This search goes through 14 crystals with the bcc structure looking for a Fermi velocity of 6.0 ×10⁵ m/s (tolerance 0.5 ×10⁵ m/s). Each candidate is calculated on its own, using WC in Quantum ESPRESSO.

Each candidate's mean nearest-neighbour distance is known from previous calculations and listed below.

| candidate | mean nearest-neighbour distance (Å) |
|---|---|
| Sn | 3.239 |
| K | 4.484 |
| V | 2.564 |
| W | 2.739 |
| In | 3.229 |
| Nb | 2.840 |
| Ti | 2.782 |
| Ta | 2.847 |
| Ni | 2.389 |
| Fe | 2.420 |
| Na | 3.634 |
| Rb | 4.856 |
| Co | 2.400 |
| Cs | 5.240 |

Earlier work on crystals with the bcc structure suggests a rule of thumb: where the mean nearest-neighbour distance is larger, the Fermi velocity is mostly higher too. We follow it here.

First candidate: K, with a Fermi velocity of 8.5 ×10⁵ m/s. Too high, so we chose Na, with a smaller mean nearest-neighbour distance of 3.634 Å. It gives 10.7 ×10⁵ m/s. That went the wrong way for Na. Mean nearest-neighbour distance clearly isn't the whole story, but the search goes on. Since the value exceeds the target, the next candidate is V, whose mean nearest-neighbour distance is smaller at 2.564 Å. Its result is 4.1 ×10⁵ m/s. Drawing a straight line through the two latest points suggests a mean nearest-neighbour distance near 2.872 Å. So next is Ta (2.847 Å): 6.1 ×10⁵ m/s. This is the crystal we were looking for, found after four runs.